The question addressed here is at which share of Mo replaced by Ta the volume per atom of WMo3N4 (P-6m2) comes to 10.161 Å³, allowing a deviation of 0.020 Å³. Calculations with rMS-RPBEl, run in VASP 6.6.1, are used to answer it. The settings available for runs are 0, 33.3, 66.7 and 100 %, and each run uses exactly one of them.

The search begins at 66.7 %, where the result is 10.486 Å³. This is too high, and a single run does not show which way to move, so a second run is made at 0 %, which gives 10.156 Å³. With this the search was complete, since the result is within the tolerance. By interpolation between the calculated points, the value would be exactly 10.161 Å³ at about 1.0 %.